Selection from crystals that contain rubidium by longitudinal speed of sound

The aim is to identify, among 14 crystals that contain rubidium, one with a longitudinal speed of sound of 2.566 km/s (within 0.200 km/s), calculating candidates one after another with PBEsol in the unnamed plane-wave code. The mean atomic mass is already known for every candidate and is listed below.

```
candidate                  mean atomic mass (u)
Rb2KF3 (C2/c)                              44.5
Rb2Au2IBr5 (P1)                           109.1
RbBiO2 (R-3m)                              81.6
CsRbSnCl6 (F-43m)                          61.1
RbCeSeO (Pmm2)                             80.1
RbKNb2O6 (R3m)                             40.6
RbAuI2Br (P-1)                            123.2
RbPbI3 (Cmcm)                             134.7
Rb2IBrO6 (R3m)                             47.4
RbZnF3 (cubic perovskite)                  41.6
Rb2PbO2 (P2_12_12_1)                       82.0
RbK2Nb3O9 (P3m1)                           39.1
Rb2SeBr6 (Fm-3m)                           81.0
RbMgF3 (cubic perovskite)                  33.4
```

In earlier results for crystals that contain rubidium, a higher mean atomic mass usually came with a lower longitudinal speed of sound. Candidates were selected with this in mind.

For Rb2Au2IBr5, the first candidate, the result is 1.987 km/s. Below target. Next is RbBiO2, chosen for its lower mean atomic mass (81.6 u), with the result 4.111 km/s. The value lies above the target. The search therefore moves to Rb2PbO2, whose mean atomic mass of 82.0 u is higher, and obtains 2.546 km/s. Because this result lies within the tolerance, this crystal is the one sought, identified after three runs.